Here we want to know what biaxial strain in the (001) plane brings the density of Ga2In2Sb3P (Amm2) to 5.25 g/cm³, within a tolerance of 0.01 g/cm³. Each step is a calculation with PBE+D3 using GPAW 26.7.0. For this question, the allowed settings are 0, +0.8, +1.6 and +2.4 %. A run at any other setting is not possible.

At 0 %, the first run comes out at 5.33 g/cm³.

So far the value is too high. Since stretching a crystal usually lowers its density, the next setting should lie on the side this points to, so we try +1.6 %. It gives 5.26 g/cm³.

We are now within the tolerance, which ends the search after two runs.